The question here is which pressure brings the density of VB2 (P6/mmm) to 5.486 g/cm³, within 0.010 g/cm³. We answer it with PBEsol calculations in VASP 6.6.1. The choice is limited to the settings that can actually be calculated, namely 0, 5, 10 and 15 GPa.

The search opens at 0 GPa, with a result of 5.233 g/cm³.

The value so far is too low. Since pressure raises the density, the next setting to try is 5 GPa, which gives 5.319 g/cm³.

Drawing a straight line through the last two results puts the target near 14.7 GPa. We take 15 GPa, the closest setting on offer, and get 5.481 g/cm³.

This is close enough to the target of 5.486 g/cm³, and the search stops.